# Finding the biaxial strain in its plane that gives NbSeS (single layer) a wanted minimum optical phonon frequency

The task: find the biaxial strain in its plane at which NbSeS (single layer) has a minimum optical phonon frequency of 157 cm⁻¹, to within 1 cm⁻¹. Each run is a PBEsol calculation in GPAW 26.7.0. Keep in mind that runs can be done at 0, +1, +2 and +3 % and nowhere in between.

We start at 0 % and get 160 cm⁻¹. The first result, taken at an end of the range, was too high. That leaves settings on one side only, so we go on with +1 %, which yields 157 cm⁻¹. This is within the tolerance, so the search stops here.